Picking out one of the crystals of space group Cm by its effective hole mass

Among 8 crystals of space group Cm, I looked for one with an effective hole mass of 1.6 mₑ (within 0.1 mₑ), calculating the candidates one after another with rev-vdW-DF2 in VASP. These calculations start from structures that had already been relaxed with PBE+D3(BJ). Here are the values of band gap for the candidates, all from earlier calculations:

```
candidate	band gap (eV)
ScSbTe2Se	0.4
WMo2Se3S3	0.7
Ga5InTe6	0.6
HfSn2SeS5	0.4
NbSeSBr2	1.0
Nb2Se3SBr4	0.8
WMo3S8	0.8
Nb2SeS3Br4	1.1
```

The choice of candidates is guided by earlier results for crystals of space group Cm, in which a larger band gap has mostly gone together with a larger effective hole mass.

1. The first candidate is ScSbTe2Se, and its effective hole mass comes out at 0.7 mₑ.
2. The value falls short, so the next choice is WMo3S8, whose band gap of 0.8 eV is larger. Its result is 0.7 mₑ.
3. That is too low, so the next candidate should have a band gap that is larger: Nb2SeS3Br4, with 1.1 eV. It gives 1.8 mₑ.
4. The last two results, joined by a straight line, suggest a band gap of about 1.0 eV. That makes NbSeSBr2 the next choice, with 1.0 eV, and it returns 1.6 mₑ.

This is the one we were after, which ends the search after four runs.